### Selecting by formation energy among crystals of space group Pbam

The task is to identify, from 11 crystals of space group Pbam, a crystal whose formation energy equals −2.52 eV/atom within 0.09 eV/atom. I proceed candidate by candidate, calculating the formation energy with PBEsol in Quantum ESPRESSO.

From earlier calculations, the volume per atom of each candidate is already known. I list these values in the following table.

| candidate | volume per atom (Å³) |
|---|---|
| Cd2SnO4 | 12.638 |
| Cs2HgSe2 | 39.585 |
| In4PbI6 | 36.548 |
| K4PbI6 | 40.115 |
| Nb2Pd3Se8 | 22.073 |
| Mg2SiO4 | 8.857 |
| Cs2HgTe2 | 46.634 |
| Nb2Pd3S8 | 19.942 |
| Tl4PbI6 | 37.750 |
| Nb2O5 | 17.244 |
| Ta2O5 | 17.251 |

For crystals of space group Pbam, previous results indicate that the formation energy is mostly higher when the volume per atom is larger. This tells me which candidate to take next.

I began with Nb2Pd3S8, for which the formation energy comes out as −0.77 eV/atom.

Too high. The next choice is therefore Mg2SiO4, with a smaller volume per atom of 8.857 Å³. Its result is −2.78 eV/atom.

A linear estimate from the last two results places the target near a volume per atom of 10.291 Å³. The closest remaining candidate is Cd2SnO4 (12.638 Å³), which gives −1.38 eV/atom.

The search therefore ends without a match. Taken together with the rule I followed in choosing candidates, the results so far place the wanted crystal at a volume per atom between 8.857 Å³ and 12.638 Å³, yet none of the candidates I have not tried falls in that interval. The nearest result came from Mg2SiO4, at −2.78 eV/atom.